The question here is at which share of Ga replaced by Al the lattice parameter c of Ga3InO6 (Cm) reaches 5.9260 Å, to within 0.0200 Å. We answer it with SevenNet-0 calculations in SevenNet. Keep in mind that the search is limited to the settings 0, 33.3, 66.7 and 100 %, because runs can only be carried out at these.

A first run at 33.3 % returns 5.9786 Å. We are above the target. To learn which way to go, we need a second run, and at 100 % it gives 5.8632 Å.

A straight line through the last two runs reaches the target at about 64 %. The nearest available setting is 66.7 %, which gives 5.8858 Å. The target of 5.9260 Å falls between the results of the neighbouring settings 33.3 % and 66.7 %. Because neither result is within the tolerance and there is nothing in between to try, the search ends here. The closest result, 5.8858 Å, comes from 66.7 %. A straight-line estimate between the two gives about 52 %.